Which of the crystals of space group P2/m has the wanted Young's modulus?

Among 11 crystals of space group P2/m, one with a Young's modulus of 103.03 GPa, within 10.00 GPa, is wanted. The calculations are done with PET-OMAD-S in UPET 0.3.1, candidate by candidate.

From earlier calculations, the candidates have the following values of mean nearest-neighbour distance.

| candidate | mean nearest-neighbour distance (Å) |
|---|---|
| Zn3Pt4Sn3 | 2.598 |
| Ag3PtSn4 | 2.750 |
| In4Cu3Au | 2.592 |
| Zn3Pt4Ge3 | 2.509 |
| Ta3Nb | 2.828 |
| TaMo3N4 | 2.174 |
| Ta2Pd5Ir5 | 2.707 |
| Zn3Pt4Si3 | 2.440 |
| Hf5Nb3N8 | 2.195 |
| Ge3TeSe2 | 2.814 |
| Nb3Ag | 2.743 |

We can narrow the search with a trend seen in earlier results for crystals of space group P2/m: those with a larger mean nearest-neighbour distance mostly have a lower Young's modulus.

First, we calculate Zn3Pt4Si3. The result is 135.91 GPa. Too high. The next choice is Zn3Pt4Ge3, with a larger mean nearest-neighbour distance of 2.509 Å, and it yields 112.21 GPa. That is close enough to 103.03 GPa, and the search among the crystals is complete.